For KTaO3 (cubic perovskite), the biaxial strain in the (001) plane is sought at which the strain normal to the plane comes to 0.50 %, with a tolerance of 0.06 %. The runs are PBE calculations performed in CP2K 2026.2. The available runs are restricted to -1.6, -0.8, +0.8 and +1.6 %, and no intermediate settings can be computed.

The initial run is made at +1.6 % and yields -0.56 %. The current value is too low. It is known that a crystal that is stretched in a plane usually gets thinner across it. The search therefore moves to -0.8 %, which yields 0.30 %. A linear estimate from the last two runs gives about -1.36 %. Since -1.6 % is the nearest available setting, it is used next, yielding 0.62 %. The available settings do not include one that reaches 0.50 % within the tolerance. The results for the neighbouring settings -1.6 % and -0.8 % lie on either side of it, with -1.6 % the closer at 0.62 %. Linear interpolation between these results gives about -1.30 %.